At which biaxial strain in the (001) plane does the in-plane stress of RuO4 (C2/c) come to 0.200 GPa, within 0.040 GPa? We answer this with HSE06+D3 calculations in VASP. Runs are available at -2, -1, +1 and +2 % and at no other setting.

The search begins at -2 %, which gives -0.511 GPa. With the value too low, the study turns to the side that the physics favours, because more stretching needs more tensile stress. It runs +1 % and obtains 0.206 GPa. This falls inside the tolerance, and no further run is needed.